The question was at which pressure the volume per atom of LaIrGe3 (I4mm) would reach 19.901 Å³, within 0.050 Å³, and we answered it with PBE calculations in CP2K. Only the settings 0, 2, 4 and 6 GPa are admissible for the calculations.

We started at 2 GPa and got 20.290 Å³.

Since pressure lowers the volume per atom, and our value was too high, we went to 4 GPa next. It came out at 19.934 Å³. So we had hit the target within the tolerance and stopped.